### Crystals of space group P3m1 that contain sulfur: locating a crystal with a chosen elastic constant C11

We look among 14 crystals of space group P3m1 that contain sulfur for one with an elastic constant C11 of 78.2 GPa, within 2.0 GPa. The elastic constant C11 is calculated for one candidate at a time, with PET-MAD-S 1.6 in UPET 0.3.1.

The table lists the volume per atom of each candidate, taken from earlier calculations.

\begin{tabular}{lr}
\hline
candidate & volume per atom (Å³) \\
\hline
Zn2SeS & 21.145 \\
Cd3Hg5S8 & 25.856 \\
Cd4Te2SeS & 30.947 \\
ZnCdHg4Te4S2 & 31.047 \\
MgPb2SeS2 & 24.572 \\
MgZn2Cd3S6 & 22.928 \\
Zn3TeSeS & 23.501 \\
Cd3HgTe2SeS & 31.142 \\
In2CS & 20.907 \\
Zn4Te2SeS & 24.773 \\
Hg4Te2SeS & 31.672 \\
Hg3TeSeS & 30.376 \\
Mg2Hg4Te3S3 & 29.465 \\
Mg5Hg3SeS7 & 24.419 \\
\hline
\end{tabular}

For crystals of space group P3m1 that contain sulfur, volume per atom and elastic constant C11 mostly move in opposite directions in earlier results. A larger volume per atom therefore suggests a lower elastic constant C11.

We start with Hg3TeSeS. It gives 65.9 GPa. Since this is too low, a crystal with a smaller volume per atom is taken next: Mg2Hg4Te3S3, with a volume per atom of 29.465 Å³, which gives 67.7 GPa. A linear estimate from the last two results points to a volume per atom near 24.151 Å³. The closest remaining candidate is Mg5Hg3SeS7 (24.419 Å³). Its result is 78.6 GPa. The tolerance is met. The search is complete after three runs.